For 10 crystals of space group Immm, a band gap of 3.37 eV is sought, within 0.10 eV. One candidate at a time is calculated, using r2SCAN in the unnamed code.

Earlier calculations give the following values of formation energy for the candidates.

```
candidate    formation energy (eV/atom)
Nb2CuSi2                        −0.5541
AlIn2Fe3Co6                     −0.1131
Mg2SnS3                         −1.1802
Hf3SnO8                         −3.2727
Ba2SrCaO8                       −2.0136
Ba3LaBi2                        −0.9269
InAs                            −0.1577
Hf3SiO8                         −3.4242
ZnPb2TeSe2                      −0.4809
Lu2TaN3O                        −1.8577
```

Earlier results for crystals of space group Immm show that those with a higher formation energy mostly have a smaller band gap. This is used to guide the choice.

The first choice is ZnPb2TeSe2, with a result of 0.00 eV. The value is too low. The next candidate, Hf3SnO8, has a lower formation energy (−3.2727 eV/atom). For it, 3.41 eV is obtained. This crystal meets the requirement. The search is finished after two runs.